This search looks for the biaxial strain in the (0001) plane that brings the density of Hf8C5 (R-3m) to 12.902 g/cm³ within 0.040 g/cm³. All runs use r2SCAN in VASP. Only the settings -2, -1, 0, +1 and +2 % were available for the runs.

The first run, at 0 %, gives 12.533 g/cm³. The value so far is too low. Since stretching a crystal usually lowers its density, the next setting is -1 %, which gives 12.719 g/cm³. From a linear estimate through the last two runs, the target lies near -2.0 %, so the next run is at -2 %, the closest setting available. It gives 12.909 g/cm³. This is within the tolerance, and the search ends after three runs.

The table that follows gives every run in the sequence in which it was carried out.

| strain (%) | density (g/cm³) |
|---|---|
| 0 | 12.533 |
| -1 | 12.719 |
| -2 | 12.909 |